Among 12 tin-doped crystals, we look for a change in volume per atom of 1.302 %, within 0.100 %. Calculations with rVV10 in the unnamed plane-wave code test the candidates one after another.

Each candidate has a known distance to the site's neighbours. These values come from earlier calculations and are listed below.

| candidate | crystal structure | defect | mean distance to neighbours (Å) |
|---|---|---|---|
| MoS2 | P6_3/mmc | Sn-doped, cell of 24 atoms | 3.03 |
| MnGe2Te4 | R-3m | Sn-doped, cell of 28 atoms | 2.99 |
| Bi3Te2S | P-3m1 | Sn-doped, cell of 36 atoms | 3.20 |
| Y2Ge2Te5 | P-3m1 | Sn-doped, cell of 36 atoms | 3.17 |
| Ge2As2Te5 | P-3m1 | Sn-doped, cell of 36 atoms | 3.13 |
| GaGe2SbTe4Se | P3m1 | Sn-doped, cell of 36 atoms | 3.15 |
| GeBiSb3Se7 | P3m1 | Sn-doped, cell of 48 atoms | 2.97 |
| CuSiO3 | Pmma | Sn-doped, cell of 30 atoms | 1.98 |
| GeSe | Pnma | Sn-doped, cell of 32 atoms | 2.79 |
| SiBi4Te7 | P-3m1 | Sn-doped, cell of 48 atoms | 3.22 |
| GeS2 | P4_2/nmc | Sn-doped, cell of 24 atoms | 2.44 |
| GeBi2Te4 | R3m | Sn-doped, −1.5% biaxial strain in the (0001) plane, cell of 28 atoms | 3.20 |

The choice is guided by earlier results. In tin-doped crystals, a larger distance to the site's neighbours mostly comes with a smaller change in volume per atom. We start with Sn-doped MnGe2Te4. The result is 2.340 %. The value is above the target. Next is Sn-doped SiBi4Te7, with a larger distance to the site's neighbours of 3.22 Å. It gives −0.423 %. By a straight line through the last two points, the target needs a distance to the site's neighbours near 3.08 Å. Sn-doped Ge2As2Te5 is closest, at 3.13 Å, and gives 1.270 %. It meets the tolerance. This crystal is the answer, found after three runs.